**Locating a target strain normal to the plane for MgZnO2 (R3m) by scanning the biaxial strain in the (0001) plane**

At which biaxial strain in the (0001) plane does MgZnO2 (R3m) attain a strain normal to the plane of 0.8 %, within 0.2 %? LDA calculations in Quantum ESPRESSO 7.5 address this. We considered exclusively the values -2, -1, +1 and +2 %.

Initially, at +2 %, the value is -1.6 %. At this stage the result is too low. It is known that a crystal that is stretched in a plane usually gets thinner across it. The search therefore moves to +1 %, which yields -0.8 %. A straight line through the last two runs reaches the target near -1.0 %. The nearest available setting, -1 %, gives 0.8 %. This value is within the tolerance, and the search stops here after three runs.

All runs described above are listed below in the order in which they were performed.

```
strain (%)	normal strain (%)
2	-1.6
1	-0.8
-1	0.8
```